**A search over the biaxial strain in the (0001) plane for a given density of InAlN2 (P3m1)**

Using PBEsol in GPAW, we searched for the biaxial strain in the (0001) plane at which the density of InAlN2 (P3m1) equalled 5.408 g/cm³ within 0.010 g/cm³. Runs could be carried out only at -1.6, -0.8, 0, +0.8 and +1.6 %, so the search was restricted to these settings.

A first run was made at 0 %. It gave 5.464 g/cm³.

The result so far was too high. Since stretching a crystal usually lowers its density, the next run used +1.6 %, which gave 5.344 g/cm³.

Treating the last two results as lying on a straight line gave an estimate of about +0.75 %, so the next run was made at +0.8 %, yielding 5.403 g/cm³.

The value was within the tolerance of the target, which ended the search.